The task is to identify which of 12 crystals that contain sodium has a formation energy of -2.2600 eV/atom, within 0.0700 eV/atom. The formation energy is calculated for one candidate at a time with PBEsol in VASP 6.6.1.

For each candidate, the mean nearest-neighbour distance is already known from previous calculations and is listed below.

| candidate | structure | mean nearest-neighbour distance (Å) |
|---|---|---|
| NaMo2O4 | I4_1/amd | 2.0852 |
| NaAgBrF | R3m | 2.5238 |
| NaNbO3 | Amm2 | 2.0159 |
| Na2AlAuCl6 | P4/mmm | 2.5216 |
| Cs2NaLiH4O4 | Cm | 1.4660 |
| Na3TaS4 | P-43m | 2.4817 |
| NaLuPd6O8 | Pm-3 | 2.0766 |
| NaLiSb2Se4 | Cm | 2.6461 |
| NaSn2BiO6 | R3 | 2.1170 |
| NaZn2TlF6 | Pmm2 | 2.1465 |
| Rb5NaSe3 | P-62m | 3.1355 |
| Na2Li2TaNb3O12 | R3 | 1.9673 |

Earlier results for crystals that contain sodium show that those with a larger mean nearest-neighbour distance mostly have a higher formation energy. This guides the choice of the next candidate.

The search begins with Rb5NaSe3. Its formation energy is calculated as -0.9060 eV/atom.

The result lies above the target, so NaZn2TlF6 is taken next because of its smaller mean nearest-neighbour distance of 2.1465 Å. It gives -2.2664 eV/atom.

This is the crystal that was sought, and the search ends.